Calculations with PET-MAD-S 1.6 in UPET 0.3.1 are used to find the strain along [0001] under uniaxial stress at which the mean nearest-neighbour distance of TaNbCN (P3m1) comes to 2.0519 Å, within 0.0005 Å. Runs are possible at -1.5, -0.75, 0, +0.75 and +1.5 %, and not at any setting in between.

At 0 %, the first run yields 2.0459 Å. It is known that stretching a crystal usually moves its atoms apart. As the value obtained so far is too low, the search moves to +1.5 %, and the result there is 2.0519 Å. The result lies within the tolerance, and the search stops here.